The density of states near the Fermi level of TiMoS4 (P-6m2) was calculated with VASP 6.6.1 at the rev-vdW-DF2 level for several values of the biaxial strain in the (0001) plane, until a value of 0.31 states/eV per atom was reached within 0.01 states/eV per atom. Only the settings -1, 0, +1 and +2 % could be sampled in the calculations.

A value of 0.28 states/eV per atom resulted from the initial run at 0 %. The value was too low. To establish the direction of the change, a further run was carried out at +1 %, which gave 0.32 states/eV per atom. The target of 0.31 states/eV per atom is thus met within the tolerance, and the search was concluded after two runs.